## Finding the pressure that gives BN (zinc blende) the wanted elastic constant C44

Goal: find the pressure at which the elastic constant C44 of BN (zinc blende) is 433.1 GPa, give or take 4.0 GPa. The calculations are done with PET-OMAD-S in UPET 0.3.1. Runs can only be done at the following settings: 0, 5, 10 and 20 GPa.

Our first run is at 0 GPa, with a result of 403.3 GPa. The first run already used the setting at one end of the range, and the result came out too low. That leaves only the settings on one side, so the next run uses 5 GPa, which gives 413.7 GPa. The last two runs, joined by a straight line, point to about 14.3 GPa. So we take 10 GPa, the closest available setting, which gives 423.4 GPa. Going further in the same direction, the run at 20 GPa gives 441.7 GPa. So the target of 433.1 GPa is bracketed by two neighbouring settings, 10 GPa and 20 GPa, without either being close enough. The closest result is 441.7 GPa, for 20 GPa. A linear estimate between the two puts the crossing at about 15.3 GPa.